## Matching a wanted density among crystals of space group Cmmm

The task is to find, among 11 crystals of space group Cmmm, a crystal whose density is 5.527 g/cm³ to within 0.400 g/cm³. Each candidate is calculated in turn with PW91, using VASP 6.6.1.

Below you find the mean atomic mass of each candidate, taken as known before the search starts.

```
candidate,mean atomic mass (u)
TiW,116
TaW4Mo3,151
NbAl6W,55
SnSiO4,35
TaNb3W4,149
TaAl6W,66
AlW,105
TiSiO4,23
MoS2O9,25
W5Mo,169
GeSnO4,43
```

For crystals of space group Cmmm, earlier results suggest that a higher mean atomic mass mostly goes with a higher density. This trend helps us decide which candidate to try next.

The first candidate is GeSnO4, and the calculation gives 6.308 g/cm³.

Since we are above the target, the next candidate should have a lower mean atomic mass. We choose SnSiO4, whose mean atomic mass is 35 u, and get 5.716 g/cm³.

The search among the crystals is complete, since this one meets the target of 5.527 g/cm³.